A search over the biaxial strain in the (001) plane for a given density of TiMoH (Amm2)

The exercise asked at which biaxial strain in the (001) plane the density of TiMoH (Amm2) reached 7.274 g/cm³, within 0.010 g/cm³. Calculations with PBEsol in VASP were used to answer it. Calculations were limited to the settings -2.4, -1.6, -0.8 and 0 %.

At -1.6 %, the first calculation gave 7.199 g/cm³. The result so far was too low. Since stretching a crystal usually lowers its density, the next run used -2.4 %, which gave 7.270 g/cm³. This was within the tolerance of the target, and the search ended after two runs.